To find the biaxial strain in the (001) plane that brings the in-plane stress of AlGa2As3 (Imm2) to −0.44 GPa (within 0.03 GPa), I ran a series of CHGNet 0.3.0 calculations with the chgnet package. Only the following settings are available for the runs: -1.6, -0.8, +0.8 and +1.6 %.

At +0.8 % the result is 0.03 GPa.

The value so far is too high. Since more stretching needs more tensile stress, the next setting to try is −1.6 %, and that gives −0.43 GPa.

That meets the target within the tolerance, and the search ends here.